Finding the biaxial strain in the (001) plane that gives Sn4TeSe2S5 (Cm) the wanted minimum direct gap

Question: which biaxial strain in the (001) plane brings the minimum direct gap of Sn4TeSe2S5 (Cm) to 0.501 eV, within 0.008 eV? We use r2SCAN calculations in VASP to find out. You can run the calculation at 0, +0.75, +1.5 and +2.25 %, but at no other setting.

We start at +0.75 %. The result is 0.427 eV.
The result is below the target. To find the direction, we run at +2.25 %. This gives 0.519 eV.
The results at +0.75 % and +2.25 % bracket the target. Next we run at +1.5 %, between the two. It gives 0.479 eV.
Settings +1.5 % and +2.25 % sit next to each other. The target 0.501 eV falls between their results. Neither is close enough. The nearer one is +2.25 %, with 0.519 eV. Drawing a line between them, we reach the target at about +1.91 %.